The task is to find, among 11 crystals that contain gallium, a crystal with an elastic constant C11 of 86.51 GPa, to within 1.00 GPa. Each candidate is calculated separately with PBE+D3(BJ) in the unnamed plane-wave code.

Before we begin, it helps to see what is known. Earlier calculations give the following mean nearest-neighbour distances for the candidates.

```
candidate    structure  mean nearest-neighbour distance (Å)
GaInTe2            R3m                               2.6962
Ga3InSe3S         P3m1                               2.4840
Ga3InS4           P3m1                               2.3925
Ga3InTe2Se2       P3m1                               2.5737
GaTlS2           P-6m2                               2.4836
Ga4Se3S           P3m1                               2.4353
GaTe          P6_3/mmc                               2.5595
Ga3InSe4          P3m1                               2.5125
GaS           P6_3/mmc                               2.3412
Ga3InTe4          P3m1                               2.6278
GaInS2          P6_3mc                               2.4418
```

In earlier results for crystals that contain gallium, crystals with a larger mean nearest-neighbour distance mostly show a lower elastic constant C11. The choice of candidate follows this trend. First in line is Ga3InTe4. The calculated elastic constant C11 is 66.14 GPa. Too low. To bring the value up, we move to a smaller mean nearest-neighbour distance. The next candidate is Ga3InSe3S with 2.4840 Å, and it gives 85.94 GPa. That value is near enough to the target, and we stop here with this crystal.